**What strain along [001] under uniaxial stress gives YRh (CsCl type) the Fermi velocity we are after**

The aim here is to find the strain along [001] under uniaxial stress at which YRh (CsCl type) has a Fermi velocity of 5.09 ×10⁵ m/s, give or take 0.02 ×10⁵ m/s, using calculations with PBEsol in GPAW 26.7.0. Any answer has to come from a short list, since runs are available at -2.25, -1.5, -0.75 and 0 % and nowhere in between.

At 0 %, the starting point, the result is 4.89 ×10⁵ m/s.

The search began at an extreme setting, and the result came out too low. That leaves settings on one side only. Trying -0.75 % next gives 4.95 ×10⁵ m/s.

On a straight line through the last two points, the target falls at about -2.50 %. The closest setting we can use is -2.25 %, and it yields 5.30 ×10⁵ m/s.

The linear estimate from the two latest runs is about -1.35 %. Running at -1.5 %, the nearest possible setting, gives 5.10 ×10⁵ m/s.

This falls within the tolerance of the target, and the search ends after four runs.